What thickness of a film with (110) faces puts the ionisation energy of TiO2 (rutile) at 7.503 eV? Within 0.010 eV is good enough. We try settings one by one with PW91 in GPAW. Before these runs, the structures had already been relaxed, using r2SCAN. The choices are 6.5, 9.7, 13 and 16.2 Å. Those are the only settings we can run.

Let's begin at 13 Å. We get 7.398 eV. That's too low. One run doesn't tell us which way to go. So we try 9.7 Å next. It gives 7.403 eV.

The value moved toward the target but stopped short. So we try 6.5 Å, further along. It gives 7.508 eV. That is within the tolerance. We stop here.

Let's put all the runs in one table, first to last.

<table>
<tr><th>thickness (Å)</th><th>ionisation energy (eV)</th></tr>
<tr><td>13</td><td>7.398</td></tr>
<tr><td>9.7</td><td>7.403</td></tr>
<tr><td>6.5</td><td>7.508</td></tr>
</table>